**Finding the share of S replaced by Se that gives ZrS2 (single layer) the desired ionisation energy**

The search described below seeks the share of S replaced by Se at which ZrS2 (single layer) has an ionisation energy of 6.28 eV, within 0.03 eV, with every run done with HSE06@PBE in GPAW. Before these calculations, all structures were relaxed with PBE. Runs are available at 0, 25, 50, 75 and 100 % and at no other settings, which means the setting in question can only be one of these.

The first run, at 100 %, gives 6.05 eV. The first run sat at one end of the available settings, and its value came out too low. That left settings on one side only, so the search moved to 75 %, which gave 6.21 eV. The last step went in the right direction but not far enough, so the next run goes further, to 50 %, and gives 6.34 eV. The search ended without a setting inside the tolerance. Between the neighbouring settings 50 % and 75 %, the results bracket 6.28 eV, yet both miss it by too much. The closest is 50 % with 6.34 eV, while linear interpolation places the target near 62 %.